We look for the biaxial strain in the (100) plane that brings the volume per atom of BaSrBi (Imm2) to 39.1 Å³ (tolerance 0.1 Å³), calculating with AM05 in SIESTA. Only a fixed set of settings can be run here: -3.6, -2.4, -1.2 and 0 %.

Run one is at -2.4 % and yields 39.7 Å³. We are too high at the moment. Since stretching a crystal usually gives it more volume, -3.6 % is the sensible next step. It comes out at 39.1 Å³. Good enough. The search is finished.